I am searching 13 crystals of space group P2/m for a maximum zone-centre phonon frequency without LO shift of 171.0 cm⁻¹, within 20.0 cm⁻¹, calculating one candidate at a time with PET-OMat-S in UPET 0.3.1. Earlier calculations give the following volumes per atom for the candidates:

| candidate | volume per atom (Å³) |
|---|---|
| Al3Ga3Fe2 | 15.879 |
| WMoSO9 | 13.505 |
| WMo3 | 15.887 |
| AgAu3Sb | 21.420 |
| HfTi2VN4 | 10.013 |
| VCuCl2F | 19.017 |
| Au3PdSn4 | 23.047 |
| Hf5NbN6 | 11.565 |
| Ge3SeS2 | 21.032 |
| HfTi2TaN4 | 10.454 |
| HfTaNb2N4 | 11.160 |
| SrZrZn4Sb4 | 25.525 |
| HfTi2NbN4 | 10.502 |

I go by a trend among crystals of space group P2/m: a larger volume per atom usually comes with a lower maximum zone-centre phonon frequency without LO shift.

Starting with HfTi2TaN4, I get a maximum zone-centre phonon frequency without LO shift of 548.3 cm⁻¹.

Too high. I moved to Ge3SeS2, whose volume per atom is larger (21.032 Å³), and got 221.1 cm⁻¹.

Linear estimate: volume per atom about 22.652 Å³. Nearest remaining: Au3PdSn4, 23.047 Å³. Result: 182.4 cm⁻¹.

That matches 171.0 cm⁻¹ within tolerance, so I have my crystal.